Finding the pressure that gives WSi2 (I4/mmm) a chosen maximum zone-centre phonon frequency without LO shift

This section looks for the pressure at which the maximum zone-centre phonon frequency without LO shift of WSi2 (I4/mmm) comes to 471 cm⁻¹ (to within 1 cm⁻¹). The calculations use r2SCAN in the unnamed code. Runs are possible at 0, 2, 4 and 6 GPa and at no other settings.

The search starts at 0 GPa. The result there is 456 cm⁻¹. With the first run already at an end of the range and its value too low, there was just one direction left to go. Moving that way to 4 GPa gave 466 cm⁻¹. The last two points, joined by a straight line, reach the target at about 6.0 GPa. The closest available setting, 6 GPa, gives 471 cm⁻¹. That is close enough to the target to count, and the search ends here.